This memo tracks a search: for AlBPN (P3m1), what biaxial strain in the (0001) plane brings the volume per atom to 11.80 Å³ within 0.02 Å³? Each run uses PBE in Quantum ESPRESSO. Keep in mind that the calculations can only be done at 0, +0.8, +1.6 and +2.4 %.

Starting point: 0 %, which gives 11.64 Å³. So far the result is too low. We know that stretching a crystal usually gives it more volume, so that points to +1.6 % as the next setting. It gives 11.96 Å³. From the last two runs, a linear estimate lands at about +0.80 %. The closest setting we can use is +0.8 %. Result: 11.80 Å³. The search ends here, since this is within the tolerance. Total: three runs.